Screening films that contain gallium by ionisation energy

The aim was to find which of 14 films that contain gallium had an ionisation energy of 5.45 eV, within 0.05 eV. The ionisation energy was calculated for one candidate at a time with r2SCAN+D3(BJ) in GPAW. The crystal structures had been relaxed with PBEsol before these calculations.

The table below records the band gap of each candidate, taken from earlier calculations.

| candidate | crystal structure | film | band gap (eV) |
|---|---|---|---|
| GaAgTe2(110) | I-42d | 11.1 Å | 1.58 |
| GaCuSe2(110) | I-42d | 7.9 Å | 1.45 |
| GaInAsN(11-20) | P3m1 | 3.6 Å | 1.66 |
| GaAlP2(11-20) | R3m | 7.7 Å | 1.61 |
| Ga3As2P(11-20) | P3m1 | 7.9 Å | 1.33 |
| AlGa2As3(11-20) | P3m1 | 4.0 Å | 1.98 |
| GaIn2P3(100) | I-4m2 | 8.1 Å | 1.43 |
| Al2GaAs3(100) | I-4m2 | 8.0 Å | 1.39 |
| GaSb(110) | zinc blende | 13.0 Å | 0.67 |
| GaIn2AsP2(100) | Imm2 | 8.2 Å | 1.44 |
| AlGaInN3(100) | P2_1 | 9.8 Å | 1.79 |
| Al2GaAs2P(11-20) | P3m1 | 5.9 Å | 0.58 |
| Ga3InN4(010) | Cm | 6.5 Å | 1.64 |
| Al2Ga2In2Sb3As3(100) | – | 8 Å, Sb at the surface | 0.57 |

Earlier results for films that contain gallium showed that those with a larger band gap mostly had a higher ionisation energy. This trend guided the choice of candidates. The search began with AlGaInN3(100), which gave 5.62 eV. Too high. A smaller band gap was sought, and GaAgTe2(110), at 1.58 eV, gave 5.43 eV. This crystal met the target, so the search stopped here.